Calculations with LDA in GPAW 26.7.0 are used to find out at which biaxial strain in the (10-10) plane the density of Ti (hcp) equals 4.946 g/cm³, to within 0.005 g/cm³. No run can be made at settings other than -2.4, -1.6, -0.8 and 0 %.

A first run is made at −1.6 %. It gives 5.015 g/cm³. So far the value is too high. It is known that stretching a crystal usually lowers its density, and this points to 0 % as the next setting. The run there returns 4.944 g/cm³. This value matches 4.946 g/cm³ within the tolerance, which ends the search.